The aim is a lattice parameter c of 12.103 Å (tolerance 0.010 Å) for Si3GeC4 (Pmm2), to be reached by adjusting the pressure. All runs are carried out with VASP at the r2SCAN+rVV10 level. Only the settings 0, 1, 2 and 4 GPa can be used for runs.

The search is begun at 0 GPa, where 12.231 Å is found. So far the value is too high. It is known that pressure usually shortens the lattice parameters, and the search is therefore moved to 2 GPa, where 12.059 Å results. As the target is enclosed by the runs at 0 GPa and 2 GPa, the intermediate setting 1 GPa is chosen. It gives 12.096 Å. With this result inside the tolerance, the search is complete after three runs.